Which of 12 crystals of space group Cm has a band gap of 0.86 eV within 0.10 eV? Band gap is calculated one candidate at a time with PBEsol+D3 in GPAW 26.7.0. Structures were relaxed beforehand with r2SCAN. The candidates with their known mean atomic mass:

| candidate | mean atomic mass (u) |
|---|---|
| GaBAs2 | 57.59 |
| BeCd4Te3Se2 | 99.94 |
| ZnCd2Hg3Te3S3 | 114.25 |
| AlGa2Sb3 | 88.62 |
| Ga4B2As3N3 | 47.27 |
| GaBi2SbTe6 | 137.50 |
| Ga4B2Sb3N3 | 58.98 |
| Al3InO6 | 29.18 |
| AlGa2P3 | 43.23 |
| GaAlN2 | 31.18 |
| AlGaIn4P6 | 61.82 |
| AlGa2As3 | 65.20 |

Earlier results for crystals of space group Cm show that a higher mean atomic mass mostly goes with a smaller band gap. This guides the choice of candidates. Starting with GaBi2SbTe6: band gap 0.00 eV. Since the target is undershot, the next candidate is ZnCd2Hg3Te3S3, whose mean atomic mass is lower at 114.25 u, and it returns 0.00 eV. Below the target, so a lower mean atomic mass is tried next. AlGa2Sb3, at 88.62 u, gives 0.22 eV. Since the result falls short, the next pick has a lower mean atomic mass: AlGa2As3 at 65.20 u, yielding 0.77 eV. This crystal is the one looked for, and the search ends here.